# Searching crystals that contain gallium for a set minimum direct gap

Of 14 crystals that contain gallium, we looked for one with a minimum direct gap of 3.9 eV to within 0.1 eV, calculating the minimum direct gap with HSE03 in the unnamed code for one candidate at a time. All structures had first been relaxed with PBE.

Below is the mean atomic mass of each candidate, which was known before the search.

```
candidate   structure  mean atomic mass (u)
ZnGaTlO4          R3m                 57.64
YGa2N3          P-3m1                 45.06
ScAlGa2N4       P-42m                 33.43
YAl6GaO12          P1                 25.63
Zn4GaInO7    P6_3/mmc                 42.93
InGaZnO4          R3m                 44.85
Sc3AlGaN5         R3m                 30.16
Sc4AlGaN6          C2                 30.05
Ga3As2P          Imm2                 65.00
GaAgO2       P6_3/mmc                 52.40
ScAl3Ga2N6       P3m1                 29.12
ScGaInN3         I4mm                 45.25
GaInAg2O4       P-6m2                 58.03
GaBP2            P3m1                 35.62
```

For crystals that contain gallium, a higher mean atomic mass had mostly come with a smaller minimum direct gap in earlier results, so the search followed that trend. The first candidate was GaAgO2, with a minimum direct gap of 2.9 eV. To bring the value up, we picked InGaZnO4, with a lower mean atomic mass of 44.85 u, and obtained 2.6 eV. Contrary to the rule of thumb, InGaZnO4 took the result further from the target. The mean atomic mass alone did not decide the outcome, and we continued. To bring the value up, we picked Sc3AlGaN5, with a lower mean atomic mass of 30.16 u, and obtained 2.6 eV. Too low: the next choice was YAl6GaO12, whose mean atomic mass was lower at 25.63 u. The result was 5.5 eV. Following a straight line through the last two points to a mean atomic mass of about 28.13 u, we chose ScAl3Ga2N6 (29.12 u). The result was 3.9 eV. This crystal was the one sought, which ended the search.